At what biaxial strain in the (0001) plane does the density of MnB2 (P6/mmm) come to 5.923 g/cm³, within 0.020 g/cm³? The runs below, done with AM05 in VASP 6.6.1, answer this. Keep in mind that we can run it at -3, -1.5, 0, +1.5 and +3 %, and at no other setting.

The first run, at 0 %, gave 5.736 g/cm³. Up to now the value is too low. It is known that stretching a crystal usually lowers its density. Following that, the search moves on to -1.5 %, where the result is 5.830 g/cm³. A linear estimate from the last two runs gives about -3.0 %. The next run was therefore at -3 %, the nearest available setting, with a result of 5.927 g/cm³. That meets the target within the tolerance, so there was no need to go further. In all, the search used three runs.